The task is to find which of 10 crystals of three elements has a band gap of 0.693 eV, within 0.100 eV. The band gap is calculated for one candidate at a time with WC in PySCF. Before these calculations, the structures had been relaxed with PBE. To guide the choice, here is the mean atomic mass of every candidate, known before the search.

```
candidate	structure	mean atomic mass (u)
BaTiO3	R3m	46.6
AlIn3Sb4	Pmm2	107.3
Pb3TeSe2	C2/m	151.2
SiGe3C4	P-43m	36.8
Ga2SbN	P3m1	68.8
CsSnBr3	cubic perovskite	98.3
Ge2TeS	Cm	76.2
SiGe2Sn	P3m1	73.0
GaTlBi2	P4/mmm	173.0
NaLiO	P6_3/mmc	15.3
```

In earlier results for crystals of three elements, the band gap has mostly been smaller where the mean atomic mass is higher, so the mean atomic mass serves as a guide for picking candidates.

Our first calculation, for AlIn3Sb4, gives a band gap of 0.000 eV. Too low, so we choose a lower mean atomic mass. The next candidate is Ge2TeS (76.2 u), which gives 0.626 eV. Since this matches 0.693 eV within the tolerance, the search ends with this crystal.